Calculations in VASP 6.6.1 with r2SCAN give the formation energy of one candidate at a time. The search covers 10 crystals of space group R3. The target is -2.357 eV/atom, within 0.080 eV/atom. Each candidate has a known volume per atom. These values come from earlier calculations and are listed below.

```
candidate   volume per atom (Å³)
CsKSnH6O6                  11.65
Al3Pd4Ge                   14.58
Al3Pd4Sn                   15.42
Li2TaNbO6                  10.53
ZrHf3WMoN6                 11.32
Al3Pd4Si                   14.23
In7As6P                    28.08
GaIn3S6                    21.23
Ru4SiSn3                   16.27
ZnCdSi2O6                   9.81
```

We can use a trend here. Earlier results for crystals of space group R3 show that the formation energy is mostly higher where the volume per atom is larger. This points to the next candidate.

Candidate one is Ru4SiSn3. Its calculated formation energy is -0.118 eV/atom. The value is above the target. Next is ZnCdSi2O6, with a smaller volume per atom of 9.81 Å³. It gives -2.305 eV/atom. That is close enough to -2.357 eV/atom. The search ends after two runs.